### Finding the pressure that gives Tl3SbCl6 (Fm-3m) the wanted density

This search looks for the pressure that gives Tl3SbCl6 (Fm-3m) a density of 4.94 g/cm³, within 0.05 g/cm³. All runs use PBE in Quantum ESPRESSO. Runs can only be done at the following settings: 0, 1.5, 3 and 6 GPa.

The first run, at 0 GPa, gives 4.34 g/cm³. Given that pressure raises the density, and with the last value too low, the search moves on to 3 GPa. That run gives 4.91 g/cm³. The target of 4.94 g/cm³ is met within the tolerance, and the search ends here.